# In search of the right pressure: the mean nearest-neighbour distance of NiPt3Si3Ge (Pm)

The aim here is to find the pressure at which NiPt3Si3Ge (Pm) attains a mean nearest-neighbour distance of 2.377 Å, to within 0.001 Å. The answer comes from calculations with PET-OMat-S, run in UPET 0.3.1. Within this study, a crystal can be computed at 0, 2.5, 5 and 7.5 GPa only.

The first run, at 0 GPa, gives 2.398 Å. It is well established that pressure usually brings the atoms closer together. As the current result was too high, the setting 5 GPa was the sensible next choice, and it returned 2.384 Å. On a linear estimate from the last two runs, the target lies near 7.5 GPa. The nearest setting on offer is 7.5 GPa, with a result of 2.377 Å. The result falls within the tolerance, which concludes the search.